Finding a wanted formation energy among crystals that contain arsenic

The aim is to find which of 10 crystals that contain arsenic has a formation energy of -0.2567 eV/atom, within 0.0600 eV/atom. The formation energy is calculated with PBEsol in SIESTA 5.4.2, one candidate at a time. The table below lists the volume per atom of each candidate, taken from earlier calculations.

```
candidate	structure	volume per atom (Å³)
Al3CuAs2Te2	P-4m2	25.31
Ga4As2PN	Amm2	19.29
AlIn4Sb3As2	R3m	31.41
AlFeAs2O6	R3m	12.02
LaScAs2O8	I-4m2	13.45
In2SbAs	R3m	31.73
Ga2InAs2P	P3m1	24.11
Mg2Ge2SbAs2P	C2	25.94
AlGa2As3	P-4m2	23.13
BeInAs	P6_3/mmc	19.92
```

Earlier results for crystals that contain arsenic indicate that the volume per atom and the formation energy mostly rise together. Candidates with a larger volume per atom are therefore expected to have a higher formation energy.

Starting with In2SbAs, the search obtains a formation energy of -0.1182 eV/atom. The value exceeds the target. The next choice is AlIn4Sb3As2, which has a smaller volume per atom of 31.41 Å³, and the calculation gives -0.1265 eV/atom. Since the result is above the target, a crystal with a smaller volume per atom is chosen next. This is Mg2Ge2SbAs2P, whose volume per atom is 25.94 Å³, and its result is -0.1771 eV/atom. The last two results, joined by a straight line, indicate a volume per atom of about 17.34 Å³. The next candidate is therefore Ga4As2PN, whose volume per atom of 19.29 Å³ is closest, and the calculation gives -0.2389 eV/atom. Since this result is within the tolerance of the target value, the search among the candidates is complete.